One candidate at a time, PET-MAD-S 1.6 calculations in UPET give the maximum zone-centre phonon frequency without LO shift of 14 crystals of space group I-42m that contain sulfur, with the aim of reaching 470 cm⁻¹ within 10 cm⁻¹.

Values of the mean nearest-neighbour distance for all candidates come from earlier calculations and are shown here.

```
candidate  mean nearest-neighbour distance (Å)
TiAg4S4                                   2.42
TiZnCu2S4                                 2.30
Cu2HgPbS4                                 2.37
GaCd2CuS4                                 2.37
Na2SrSiS4                                 2.39
Cu3SbS4                                   2.31
BeAg2SnS4                                 2.28
HfBeAg2S4                                 2.27
LiCu2SbS4                                 2.33
Na2SrPbS4                                 2.64
ScZn2CuS4                                 2.34
CdAu2SiS4                                 2.29
Be2AlCuS4                                 2.17
LiMg2GaS4                                 2.35
```

Since earlier results for crystals of space group I-42m that contain sulfur show that those with a larger mean nearest-neighbour distance mostly have a lower maximum zone-centre phonon frequency without LO shift, the mean nearest-neighbour distance of each candidate offered a guide to where its maximum zone-centre phonon frequency without LO shift would lie.

TiZnCu2S4 is calculated first. Its maximum zone-centre phonon frequency without LO shift is 391 cm⁻¹.

The result is too low. Turning to a smaller mean nearest-neighbour distance, the next candidate is Be2AlCuS4 (2.17 Å), which gives 566 cm⁻¹.

The last two results, joined by a straight line, point to a mean nearest-neighbour distance of about 2.24 Å. Running HfBeAg2S4 (2.27 Å), the nearest remaining, gives 488 cm⁻¹.

According to a straight line through the last two results, a mean nearest-neighbour distance of about 2.29 Å should meet the target. The closest of the remaining crystals is CdAu2SiS4, with 2.29 Å, which gives 470 cm⁻¹.

This matches the target of 470 cm⁻¹, so the search stops with this crystal.